Among 12 crystals of space group P2 that contain chlorine, we seek one with a band gap of 0.5 eV, allowing a deviation of 0.1 eV. Each candidate is calculated separately with PBE, using CP2K. The geometries come from an earlier relaxation with PBE+D3(BJ) and were kept as they were for the present calculations.

Before any calculation of the target property, the mean atomic mass of every candidate was already available, as listed below.

```
candidate   mean atomic mass (u)
ScTaCl8                    50.95
HfSnCl8                    58.08
NbBiCl8                    58.55
TaGaCl8                    53.43
ZrHfBr4Cl4                 73.11
NbSbCl8                    49.83
ScVCl8                     37.95
ZrHfCl8                    55.33
ScNbCl8                    42.15
TaAlCl8                    49.15
HfTiCl8                    51.00
TaInCl8                    57.94
```

The choice of candidates followed a trend seen in earlier results for crystals of space group P2 that contain chlorine, where a higher mean atomic mass mostly comes with a larger band gap.

1. A first calculation, for ZrHfBr4Cl4, returns 2.9 eV.
2. To bring the value down, the search turns to TaAlCl8, which has a lower mean atomic mass of 49.15 u. Its result is 2.6 eV.
3. The result is too high. A crystal with a lower mean atomic mass is chosen next, namely ScVCl8, with 37.95 u, and the calculation gives 0.5 eV.

That result matches the target of 0.5 eV, so this crystal is the one that was sought.